**On the biaxial strain in the (0001) plane required for a given volume per atom of WC (P6_3mc)**

At which biaxial strain in the (0001) plane does the volume per atom of WC (P6_3mc) come to 12.704 Å³, within 0.030 Å³? Calculations with PBE, carried out in VASP 6.6.1, are used to answer this. The settings for which runs can be made are limited to 0, +1.2, +2.4 and +3.6 %. Values between or beyond these cannot be calculated.

A first run is made at 0 %. It gives 12.174 Å³. The result so far is too low, and since stretching a crystal usually gives it more volume, the setting +1.2 % is the appropriate next step. It gives 12.350 Å³. A straight line through the last two runs reaches the target at about +3.6 %. The nearest available setting is +3.6 %, which gives 12.712 Å³. The target is reached at +3.6 %, where the result is 12.712 Å³. This required three runs.